The question is which of 10 films with (11-20) faces has an electron affinity of 4.144 eV, within 0.050 eV. We calculate the electron affinity one candidate at a time, with PBE+D3 in GPAW. The structures used here were not relaxed with the same method. They had been relaxed earlier with PBEsol. For each candidate the band gap is known from earlier calculations, and the values are as follows.

```
candidate          crystal structure             film  band gap (eV)
ZnSiN2(11-20)                   P3m1            9.1 Å          1.118
GaInP2(11-20)                   P3m1            6.0 Å          1.102
Cd2SnTeSe2(11-20)              P-3m1            4.2 Å          1.404
AlGa2SbP2(11-20)                P3m1            6.0 Å          0.212
AlP(11-20)                  wurtzite            9.7 Å          1.903
BeSiP2(11-20)                    R3m            7.2 Å          0.546
GaBSb2(11-20)                   P3m1            7.9 Å          0.444
Mg2AsCl(11-20)                   R3m            4.4 Å          1.811
SiC(11-20)                  wurtzite  9.2 Å, H-capped          2.834
CdZnS2(11-20)                   P3m1            5.9 Å          2.290
```

We are guided by earlier results for films with (11-20) faces, in which those with a larger band gap mostly show a smaller electron affinity. Our first choice is Cd2SnTeSe2(11-20). The result is 3.851 eV. The value falls short, so we go to ZnSiN2(11-20), whose band gap of 1.118 eV is smaller. We obtain 3.995 eV. The straight line through the two most recent results meets the target at a band gap near 0.822 eV. So BeSiP2(11-20) is next, at 0.546 eV, and it gives 4.815 eV. A straight line through the last two results puts the target at a band gap of about 1.014 eV. Of the remaining candidates, GaInP2(11-20) comes nearest (1.102 eV), and it gives 4.423 eV. The search closes here without finding the crystal. From what we have computed, and from the rule that steered us, its band gap ought to lie between 1.102 eV and 1.118 eV. There is, however, no remaining candidate in that range. Of everything tried, ZnSiN2(11-20) came closest, with 3.995 eV.